## Density among crystals that contain hafnium

Target: density of 8.55 g/cm³, tolerance 0.20 g/cm³, among 11 crystals that contain hafnium. Density is computed per candidate, using LDA in GPAW. Mean atomic mass is already known for all candidates:

| candidate | mean atomic mass (u) |
|---|---|
| Hf2TiAlC4 (Pmmm) | 59.98 |
| HfTiPb2O6 (P4/mmm) | 73.68 |
| ZrHfPb2O6 (P4mm) | 78.01 |
| Hf3TiO8 (Pmm2) | 59.28 |
| HfTaGe2 (P4/mmm) | 126.17 |
| HfSiGe2 (P-4m2) | 87.96 |
| Hf4SiGe3S4 (I-42m) | 90.68 |
| Hf4Si3GeS4 (I-42m) | 83.26 |
| HfTa2C3 (Immm) | 96.07 |
| Hf2Si (I4/mcm) | 128.35 |
| SrHfH6 (C2/m) | 34.02 |

The choice follows a trend seen before in crystals that contain hafnium. A higher mean atomic mass there mostly means a higher density.

1. Run 1, Hf4SiGe3S4: 9.20 g/cm³.
2. The result is above target, so ZrHfPb2O6, with a lower mean atomic mass of 78.01 u, is next. It gives 9.37 g/cm³.
3. ZrHfPb2O6 breaks the rule of thumb. Other factors besides mean atomic mass matter here. Result too high. Next candidate Hf2TiAlC4, mean atomic mass 59.98 u, lower than before. Result 9.06 g/cm³.
4. Result too high. Next candidate Hf3TiO8, mean atomic mass 59.28 u, lower than before. Result 8.44 g/cm³.

Result for Hf3TiO8, 8.44 g/cm³, satisfies the target of 8.55 g/cm³ after four runs.